Among 11 crystals that contain gallium, we look for a band gap of 0.28 eV. A deviation of up to 0.05 eV is accepted. Candidates are calculated one by one with PBE+D3(BJ), using CP2K. The atomic positions and cells were first relaxed with PBEsol. For every candidate, we already know the mean atomic mass:

| candidate | structure | mean atomic mass (u) |
|---|---|---|
| Ga2In2Bi3P | Pmm2 | 128.38 |
| ZnAlGaO4 | R3m | 32.30 |
| Ga4SbAs2P | P-42m | 72.68 |
| GaB3P4 | P-43m | 28.26 |
| Zn2GaInO5 | P6_3/mmc | 43.92 |
| GaIn3O6 | R3 | 51.02 |
| GaIn3AsP3 | Pmm2 | 72.75 |
| GaIn3As4 | P3m1 | 89.23 |
| GaAgSe2 | I-42d | 83.88 |
| AlGa4SbAsP3 | Cm | 59.55 |
| Ga2PN | P-4m2 | 46.11 |

Earlier results for crystals that contain gallium show that a higher mean atomic mass mostly goes with a smaller band gap. This guides the choice.

For AlGa4SbAsP3, the first candidate, the band gap is 0.77 eV. The result is above the target. Next: a crystal with a higher mean atomic mass, namely GaAgSe2 (83.88 u). Result: 0.27 eV. This is the crystal we wanted. It took two runs.